The question is which of the 15 crystals that contain aluminium reaches a minimum direct gap of 3.332 eV within 0.100 eV. Each candidate gets its own calculation with PBEsol in SIESTA. Before these calculations, all crystal structures had been relaxed with PBE. The mean atomic mass of each candidate is already known:

```
candidate   structure  mean atomic mass (u)
Ti2AlPt2P         R3m                 90.64
ScAl5N6            R3                 21.99
La3ScAl2O9     P4/mmm                 43.98
Al4SbAs3        P-43m                 56.81
AlB4N5            R3m                 14.03
Al3AsP2          P3m1                 36.30
ScAl2BAs4        P3m1                 51.18
ScAl2InO6          R3                 30.97
YAl3N4           R-3m                 28.23
YAl3N4           P3m1                 28.23
Al3B2As3P2        R3m                 38.93
Al5As4P         I-4m2                 46.56
BaZrAl2O6         R32                 37.85
Al3Ga2CuO8         P1                 29.42
Sc2AlIn2N5       I4mm                 41.66
```

For crystals that contain aluminium, earlier results link mean atomic mass and minimum direct gap. A higher mean atomic mass usually comes with a smaller minimum direct gap. The next candidate is chosen on this basis.

1. The first calculation, for La3ScAl2O9, gives 2.895 eV.
2. That is too low. The next candidate has a lower mean atomic mass. It is BaZrAl2O6, at 37.85 u, and it gives 3.018 eV.
3. A linear estimate from the last two results gives a mean atomic mass of about 22.20 u. The nearest remaining candidate is ScAl5N6, with 21.99 u. Its result is 3.885 eV.
4. By a straight line through the last two results, the target lies near a mean atomic mass of 32.11 u. ScAl2InO6 comes closest among the rest (30.97 u) and gives 3.375 eV.

This crystal matches the target. The search ends after four runs.